Question: what biaxial strain in the (001) plane gives VPt2Se6 (C2/m) a mean nearest-neighbour distance of 2.5156 Å, within 0.0010 Å? Runs at several settings with PBE+D3(BJ) in GPAW answer it. Only the following settings can be run: -4.5, -3, -1.5 and 0 %.

At -1.5 % the result is 2.5064 Å. Current value: too low. Because stretching a crystal usually moves its atoms apart, the search moves toward 0 %. Result: 2.5158 Å. This is within the tolerance, so the search stops here. If the runs are interpolated, the value 2.5156 Å is reached at roughly -0.03 %.